### Solving for biaxial strain in the (001) plane at a prescribed band gap of CuBS2 (I-42d)

Target: a band gap of 1.47 eV within 0.02 eV for CuBS2 (I-42d). Variable: biaxial strain in the (001) plane. Calculations: PBEsol, VASP. The admissible settings are -2.4, -1.2, 0, +1.2 and +2.4 %, and no others.

Run 1 (-1.2 %): 1.76 eV. The result exceeds the target. To find the direction, a second run is made at 0 %, giving 1.63 eV. The linear estimate is about +1.5 %, and the nearest setting available is +1.2 %. It gives 1.53 eV. A straight line through the last two runs reaches the target at about +1.9 %. The nearest available setting is +2.4 %, which gives 1.44 eV. The target 1.47 eV falls between the results for +1.2 % and +2.4 %, which are adjacent settings. Both miss the tolerance. Closest: +2.4 %, at 1.44 eV. A straight line between the two results crosses the target near +2.0 %.